**Setting the density of ZrNi5 (F-43m): a search over biaxial strain in the (111) plane**

Target: a density of 9.01 g/cm³ for ZrNi5 (F-43m), within 0.01 g/cm³. Variable: biaxial strain in the (111) plane. Method: EAM in LAMMPS 22 Jul 2025. Runs are available only at -2.4, -1.6, -0.8 and 0 %.

The search begins at -1.6 %, with a result of 8.92 g/cm³. The result so far is too low, and stretching a crystal usually lowers its density. This points to -2.4 %, which gives 9.01 g/cm³. The target was 9.01 g/cm³. This result is within tolerance, and the search stops here.